Which of 15 crystals that contain boron has a band gap of 0.89 eV, within 0.20 eV? The band gap is calculated for one candidate at a time, with mBJ in VASP. The crystal structures were relaxed beforehand with PBEsol. Already available for all candidates: the mean atomic mass.

| candidate | mean atomic mass (u) |
|---|---|
| GaBP2 (P-4m2) | 36 |
| AlGa2B3N6 (Cm) | 24 |
| InBO3 (R-3c) | 35 |
| GaB3As4 (P-43m) | 50 |
| AlBSbP (I2_12_12_1) | 48 |
| Al2B3P5 (Cm) | 24 |
| BP (wurtzite) | 21 |
| BP (zinc blende) | 21 |
| GaBN2 (P3m1) | 27 |
| BNO4 (I-4) | 15 |
| B4As3N (P-43m) | 35 |
| AlB5N6 (R3) | 14 |
| Al2BN3 (Immm) | 18 |
| AlBAsN (R3m) | 32 |
| B2AsN (P-4m2) | 28 |

The search relies on earlier results for crystals that contain boron. In these, the band gap is mostly smaller where the mean atomic mass is higher.

The first candidate is Al2B3P5. Its band gap comes out as 1.29 eV. The result is above the target. GaBN2 has a higher mean atomic mass (27 u) and is tried next. It gives 4.22 eV. The rule of thumb fails for GaBN2. Other factors besides the mean atomic mass matter. The search continues. Since the value is above the target, the search moves to a crystal with a higher mean atomic mass, namely GaBP2 (36 u), which gives 1.20 eV. Too high. So the next pick has a higher mean atomic mass. AlBSbP, with 48 u, gives 0.85 eV. This crystal fits. The search is complete after four runs.